### Finding a crystal with a given transverse speed of sound among crystals of four elements

Among 11 crystals of four elements, the task is to identify a crystal whose transverse speed of sound equals 2.438 km/s within 0.060 km/s. Each candidate in turn is calculated with SevenNet-0 in SevenNet. The mean nearest-neighbour distance of each candidate, known from earlier calculations, is listed in the table below.

| candidate | mean nearest-neighbour distance (Å) |
|---|---|
| ZrNbPb2O6 (P4/mmm) | 2.229 |
| NiPtIrRu (Pmmm) | 2.664 |
| Ba3Cd3SiGe2 (R32) | 3.013 |
| Mg2ZnCd3S6 (P2/m) | 2.534 |
| Zr3Ti2NbN6 (C2/m) | 2.186 |
| ScNbInC (P6_3mc) | 2.427 |
| AlGaCu2O4 (P-3m1) | 1.899 |
| LuY2Bi3O9 (P31m) | 2.308 |
| TaV2Co6Ni3 (R-3m) | 2.456 |
| ZnCrAlFe (P4mm) | 2.518 |
| Cs2ScInF6 (Fm-3m) | 2.369 |

The choice was guided by a trend seen in earlier results for crystals of four elements, namely that a larger mean nearest-neighbour distance mostly comes with a lower transverse speed of sound. Starting with Mg2ZnCd3S6, the calculated transverse speed of sound is 2.261 km/s. Since the result lies below the target, the next candidate should have a smaller mean nearest-neighbour distance. This is TaV2Co6Ni3, with 2.456 Å, and its calculation gives 2.507 km/s. A straight line through the last two results puts the target at a mean nearest-neighbour distance of about 2.478 Å. Of the remaining candidates, ZnCrAlFe comes nearest, with 2.518 Å, and it gives 2.380 km/s. This crystal is therefore the one that was sought, found after three runs.